The volume per atom of VPt4Ge (P-6m2) is to be brought to 14.458 Å³, within 0.040 Å³, by adjusting the biaxial strain in the (0001) plane. Each setting is calculated with PBEsol using VASP. Calculations are available only at the following settings: -2.4, -1.2, 0, +1.2 and +2.4 %.

The first setting tried is 0 %, and the value there is 14.805 Å³. The next run uses −2.4 % and gives 14.484 Å³. This choice follows from the value so far being too high, since stretching a crystal usually gives it more volume. This value is acceptable, being within the tolerance, and the search concludes with two runs in all.